# Adjustment of the strain normal to the plane of Ta5NbN3 (Cm) through the biaxial strain in the (001) plane

Runs at different values of the biaxial strain in the (001) plane were performed with PET-MAD-S 1.6 in UPET in order to bring the strain normal to the plane of Ta5NbN3 (Cm) to -2.23 %, within 0.20 %. Runs are possible at -2, -1, +1 and +2 % only, and no other settings were considered.

Starting at -2 %, the calculation yields 2.32 %. The last value was found to be too high. This points to the side of +1 %, because a crystal that is stretched in a plane usually gets thinner across it, and a value of -1.17 % was obtained with that setting. A linear estimate from the last two runs places the target at about +1.9 %. The calculation is therefore performed at +2 %, the closest available setting, and yields -2.24 %. This is within the tolerance of the target, -2.23 %, and the search was ended after three runs.

In the following table, every run described above is reported in the order of execution.

```
strain (%)  normal strain (%)
-2                       2.32
1                       -1.17
2                       -2.24
```